Screening films with (110) faces for a set electron affinity

Which of 10 films with (110) faces has an electron affinity of 3.68 eV, within 0.10 eV? We calculate the electron affinity with vdW-DF-cx in SIESTA 5.4.2, one candidate at a time.

The table below gives the band gap for each candidate, taken from earlier calculations.

| candidate | crystal structure | film | band gap (eV) |
|---|---|---|---|
| GaBi(110) | zinc blende | 4.5 Å | 0.66 |
| Si(110) | diamond | 9.6 Å, H-capped | 1.06 |
| AgCl(110) | – | 10 Å, Ag at the surface | 0.99 |
| Li2O(110) | antifluorite | 13.1 Å | 3.62 |
| SiGe(110) | zinc blende | 9.8 Å, H-capped | 1.17 |
| ZnSnP2(110) | I-42d | 6.0 Å | 0.18 |
| CaMgTe2(110) | – | 9 Å, Mg at the surface | 0.87 |
| Cu2Ag3Cl5(110) | – | 10 Å, Cu at the surface | 0.75 |
| CaTe(110) | – | 9 Å, Ca at the surface | 1.80 |
| LiAlF4(110) | P-43m | 5.9 Å | 6.75 |

We can use what earlier results tell us about films with (110) faces. In these, the ones with a larger band gap mostly have a smaller electron affinity, and this steers the search. Starting with CaTe(110), we find an electron affinity of 2.38 eV. The value lies below the target, so we turn to ZnSnP2(110), whose band gap of 0.18 eV is smaller. It comes out at 4.89 eV. From a straight line through the previous two results, the target should sit at a band gap near 0.96 eV. The best match left is AgCl(110), whose band gap is 0.99 eV, and it gives 4.38 eV. The result is above the target. We therefore move to a larger band gap and try SiGe(110) (1.17 eV), which gives 3.38 eV. The result is below the target. We therefore move to a smaller band gap and try Si(110) (1.06 eV), which gives 3.74 eV. This is the crystal we were looking for.